**Finding the share of Zn replaced by Be that gives ZnSe (zinc blende) the Young's modulus we want**

This example shows how to search for the share of Zn replaced by Be that brings the Young's modulus of ZnSe (zinc blende) to 131.25 GPa, within 3.00 GPa. Each run is a PBEsol calculation in VASP 6.6.1. We are limited to a fixed set of settings here, namely 0, 25, 50, 75 and 100 %, so no other values can be chosen.

A first run at 75 % returns 112.27 GPa. That is too low, and a single run cannot tell us which way to go, so we make a second run at 50 %. It gives 96.88 GPa. That was the wrong direction, so the next run is at 100 %, on the opposite side. The result is 131.44 GPa. This is within the tolerance, so the search ends here. If we interpolate between runs, the value would be exactly 131.25 GPa at roughly 99.8 %.

Here, in order, is the full list of runs that we have just worked through.

```
share replaced (%)  Young's modulus (GPa)
75                                 112.27
50                                  96.88
100                                131.44
```